Our question is which of 15 crystals of space group R3c that contain oxygen has a mean nearest-neighbour distance of 1.817 Å, allowing a tolerance of 0.010 Å. We calculate the mean nearest-neighbour distance with PBEsol in VASP, one candidate after another. The table below gives the mean atomic mass of each candidate, a value we already know before the search begins.

| candidate | mean atomic mass (u) |
|---|---|
| YScO3 | 36.4 |
| HfMnO3 | 56.3 |
| LiOsO3 | 49.0 |
| NbCuO3 | 40.9 |
| CoAsO3 | 36.4 |
| ZrMnO3 | 38.8 |
| TiVO3 | 29.4 |
| LaBiO3 | 79.2 |
| AlGaO3 | 28.9 |
| GaFeO3 | 34.7 |
| ScBiO3 | 60.4 |
| MgSiO3 | 20.1 |
| NiSbO3 | 45.7 |
| AlInO3 | 38.0 |
| SnPbO3 | 74.8 |

To choose among the candidates, we rely on earlier results for crystals of space group R3c that contain oxygen. In those, a higher mean atomic mass has mostly been accompanied by a larger mean nearest-neighbour distance.

Our first choice is AlInO3. Its mean nearest-neighbour distance turns out to be 1.935 Å.

This is too high, so we next try a crystal with a lower mean atomic mass: MgSiO3, whose mean atomic mass is 20.1 u. It gives 1.812 Å.

This crystal therefore meets the target of 1.817 Å within the tolerance, and the search stops after two runs.